For Y3Sc2InN6 (P2/m), which strain along [100] under uniaxial stress gives a minimum direct gap of 0.540 eV, within 0.006 eV? We answer this with calculations in Quantum ESPRESSO 7.5, using PBEsol. The choice of settings is limited to -1.5, -0.75, 0, +0.75 and +1.5 %, and no further values can be calculated.

A first calculation at -0.75 % yields 0.455 eV. Too low, then. Since one run alone does not indicate the direction, we make a second at +0.75 % and obtain 0.520 eV. A linear estimate from the last two runs puts the target at roughly +1.21 %. We therefore run at +1.5 %, the closest available setting, and obtain 0.539 eV. That is close enough to the target to count, and the search ends here.

All of the runs set out above are collected in the following table, in the order in which they were made.

<table>
<tr><th>strain (%)</th><th>minimum direct gap (eV)</th></tr>
<tr><td>-0.75</td><td>0.455</td></tr>
<tr><td>0.75</td><td>0.520</td></tr>
<tr><td>1.5</td><td>0.539</td></tr>
</table>